### Finding the biaxial strain in the (001) plane that gives Ge (diamond) a target mean nearest-neighbour distance

Which biaxial strain in the (001) plane brings the mean nearest-neighbour distance of Ge (diamond) to 2.483 Å, within 0.002 Å? The answer is sought with PBEsol in Quantum ESPRESSO 7.5. Calculations are available only at the following settings: -2.4, -1.2, 0, +1.2 and +2.4 %.

At 0 %, the result is 2.458 Å.
The value so far is too low. Since stretching a crystal usually moves its atoms apart, the next run moves to +1.2 %, which gives 2.470 Å.
The last two runs, joined by a straight line, point to about +2.5 %. The run at +2.4 %, the nearest setting, gives 2.482 Å.
The search is complete, since the result now meets the target of 2.483 Å within the tolerance. It used three runs.